At which biaxial strain in the (001) plane does the volume per atom of Al2GaN3 (I-4m2) reach 10.32 Å³, to within 0.02 Å³? Calculations with LDA in SIESTA answer the question. The available runs cover -3, -2, -1 and 0 % and nothing in between.

A first run at 0 % returns 10.53 Å³. It is known that stretching a crystal usually gives it more volume. With the current value too high, the search moves to -1 % and obtains 10.43 Å³. Treating the change between the last two runs as linear, we expect the target near -2.1 %. The run at -2 %, the nearest available, gives 10.33 Å³. With the target reached within the tolerance, no further runs are needed. In total the search took three runs.